What biaxial strain in the (001) plane brings the mean nearest-neighbour distance of Al3GaSb4 (P-43m) to 2.666 Å? We accept anything within 0.002 Å and find it with PET-OMAD-S calculations in UPET. Keep in mind that runs are possible only at -2, -1, 0, +1 and +2 %, and at no other setting.

The first run is at 0 %, and it gives 2.657 Å. The value so far is too low. We know that stretching a crystal usually moves its atoms apart, so the next setting should be on the side this points to. That is +1 %, and it gives 2.667 Å. That is within the tolerance of the target, so the search ends here. Interpolating between the runs, the value of exactly 2.666 Å would sit at about +0.90 %.